The question is at which share of Si replaced by Hf the formation energy of Si3SnO8 (C2/m) reaches -2.9756 eV/atom, within 0.0600 eV/atom. I answered it with calculations using PBEsol in SIESTA 5.4.2. Settings other than 0, 33.3, 66.7 and 100 % could not be run, so only those values are covered.

At 33.3 %, the first calculation comes out at -2.6123 eV/atom.

That is too high, and one run doesn't show which way to go, so the second run is at 100 %. It gives -3.1394 eV/atom.

The last two results, joined by a straight line, hit the target at roughly 79 %. So next is 66.7 %, giving -2.8352 eV/atom.

Since 66.7 % and 100 % are adjacent settings and their results straddle -2.9756 eV/atom without either landing within tolerance, there is nothing more to try. The nearest is 66.7 %, giving -2.8352 eV/atom. Drawing a straight line between the two gives about 82 %.